## NbS2 (single layer): the share of S replaced by Se that gives a chosen lattice parameter a

This section asks which share of S replaced by Se gives NbS2 (single layer) a lattice parameter a of 3.3790 Å, within 0.0040 Å, and answers it with PBEsol calculations in GPAW. Calculations can be done at 0, 37.5, 62.5, 75 and 100 % and at no other setting.

The first value, obtained at 37.5 %, is 3.3428 Å. The result falls short of the target, and a single run gives no direction. A second run at 0 % yields 3.2989 Å. The last step went the wrong way, so the next run is at 62.5 %, on the other side. It gives 3.3767 Å. This is within the tolerance, and the search ends.